We seek the pressure for which the calculated band gap of CdF2 (fluorite) equals 3.285 eV within 0.020 eV. All runs use PBE+D3 in SIESTA. Calculations are available only at the following settings: 0, 4, 8 and 12 GPa.

At 8 GPa, the starting point, the result is 3.183 eV. The result falls short of the target, but from one run alone the direction of change is unknown. A second run at 0 GPa gives 2.957 eV. A straight line through the last two points puts the target near 11.6 GPa. We run at 12 GPa, the nearest available setting, and obtain 3.273 eV. Since this value is within the tolerance, no further run is needed. In total, the search took three runs.